## Tuning the density of HfN (rock salt) by strain along [111] under uniaxial stress

The question here concerns HfN (rock salt): for what strain along [111] under uniaxial stress is its density equal to 13.84 g/cm³, within 0.01 g/cm³? I address it with r2SCAN, as implemented in the unnamed plane-wave code. Calculations are available only at the following settings: -0.8, 0, +0.8 and +1.6 %.

The first run, at 0 %, gives 13.80 g/cm³. The search has so far produced a value that is too low. As stretching a crystal usually lowers its density, the setting to try next is -0.8 %. Its result is 13.84 g/cm³. With this result inside the tolerance, no further runs are needed. The search took two runs.